We want to find which of 12 crystals that contain sulfur has a density of 3.8 g/cm³, within 0.1 g/cm³. We calculate the density for one candidate at a time with PBEsol in VASP.

For every candidate, the mean atomic mass is already known. The table shows these values.

| candidate | structure | mean atomic mass (u) |
|---|---|---|
| Li2GePbS4 | I-4 | 52.7 |
| Zr3HfSi4S4 | I4mm | 57.7 |
| NaScS2 | R-3m | 33.0 |
| CdGeS2 | Pm | 62.3 |
| Zn6Cd2TeSeS6 | Pm | 63.5 |
| Mg4TeSe2S | I-42m | 51.9 |
| LiPrSO | P4/nmm | 49.0 |
| Sn2SeS3 | C2 | 68.8 |
| ZnHg3S4 | P-43m | 99.4 |
| GaIn3Te3S | P1 | 103.6 |
| Mg2ZnGeS4 | P4mm | 39.4 |
| ZnCoS2 | Cm | 47.1 |

Earlier results for crystals that contain sulfur show that those with a higher mean atomic mass mostly have a higher density. I use this to guide the choice. We begin the search with LiPrSO. Its density comes out as 5.1 g/cm³. This is above the target, so we pick a crystal with a lower mean atomic mass next: NaScS2, with a mean atomic mass of 33.0 u. It gives 2.8 g/cm³. Drawing a straight line through the last two points, we find the target at a mean atomic mass of roughly 40.0 u. We choose Mg2ZnGeS4, whose mean atomic mass of 39.4 u lies closest, and obtain 3.7 g/cm³. The search stops here, after three runs, because this crystal meets the target closely enough.